Among 9 crystals that contain nitrogen, one with a Debye temperature of 425.71 K (tolerance 10.00 K) is wanted. Candidates are calculated singly with MACE-MPA-0 in MACE. The mean atomic mass is available for each candidate beforehand:

```
candidate	structure	mean atomic mass (u)
Sc2AlN3	Cm	26
Sc2AlInN4	P-4m2	36
VWCN	P3m1	65
ZrHfWN3	P3m1	83
AlGa2AsN2	P3m1	45
YSc3InN5	Imm2	41
Al8P7N	R3m	28
Ta2NbPN2	Pm	86
Sc5In2N7	R-3m	39
```

The choice of candidate follows a trend seen in earlier results for crystals that contain nitrogen: a higher mean atomic mass mostly comes with a lower Debye temperature. We start with VWCN. Its Debye temperature comes out as 545.60 K. That is too high, so a crystal with a higher mean atomic mass comes next: Ta2NbPN2, with a mean atomic mass of 86 u. It gives 276.51 K. That is too low, so a crystal with a lower mean atomic mass comes next: ZrHfWN3, with a mean atomic mass of 83 u. It gives 426.79 K. This is the crystal the search was looking for.